**Finding the biaxial strain in the (001) plane that gives La2CoCuSb4 (P-4m2) a chosen volume per atom**

At which biaxial strain in the (001) plane does the volume per atom of La2CoCuSb4 (P-4m2) reach 24.95 Å³, within 0.04 Å³? Calculations with MACE-MPA-0 in MACE answer this. The choice is limited to -1.5, -0.75, 0, +0.75 and +1.5 %, since these are the only settings at which runs can be made.

Starting at +1.5 %, the calculation gives 25.38 Å³. Here the value is too high, and stretching a crystal usually gives it more volume. This points to +0.75 % as the next setting, which yields 25.17 Å³. Drawing a straight line through the two latest points puts the target at roughly -0.04 %. At 0 %, the nearest available setting, the result is 24.97 Å³. This meets the target of 24.95 Å³ within the tolerance, and no further runs are needed.